### Finding the biaxial strain in the (0001) plane that gives SiC (wurtzite) the band gap I want

To find the biaxial strain in the (0001) plane at which SiC (wurtzite) has a band gap of 2.20 eV (within 0.01 eV), I ran a series of LDA calculations with GPAW. Before these calculations, all structures had been relaxed with PBE. The calculations can only be done at -1, -0.5, 0, +0.5 and +1 %, not at values in between.

At 0 %, the first result is 2.27 eV.

That is higher than wanted. To find out in which direction to move, a second run was done at -0.5 %, with the result 2.21 eV.

This is close enough to the target of 2.20 eV, and the search ends after two runs.